This entry records the search for the thickness of a film with (010) faces at which the ionisation energy of Mg2SeS (Pmmn) reaches 5.04 eV, within 0.02 eV. Each run is an LDA calculation performed in SIESTA. The structural parameters on which these values rest were obtained in an earlier relaxation with PBEsol. Calculations are available only at the following settings: 5.3, 10.6, 16 and 21.3 Å.

Starting at 5.3 Å, the value obtained is 5.43 eV.

At the extreme setting used first, the value was too high. This leaves only the settings on one side to be tried. The run at 16 Å gives 5.08 eV.

Since the value approached the target without reaching it, the next setting, 21.3 Å, lies further in the same direction. The result is 5.04 eV.

This lies within the tolerance around the target of 5.04 eV, and the search ends after three runs.